The question is which biaxial strain in the (0001) plane gives ZnBeS2 (P3m1) a volume per atom of 16.50 Å³, within 0.08 Å³. It was answered by calculations with PBE in GPAW. Bear in mind that we can only look at -3, -1.5, 0, +1.5 and +3 %, since those are the settings for which runs can be done here.

At 0 %, the starting point, the result is 17.31 Å³. The value so far is too high. Since stretching a crystal usually gives it more volume, the next setting to try is -1.5 %, which gives 16.92 Å³. A straight line through the last two runs reaches the target at about -3.1 %. The nearest available setting is -3 %, which gives 16.52 Å³. That meets the target within the tolerance, which ends the search after three runs.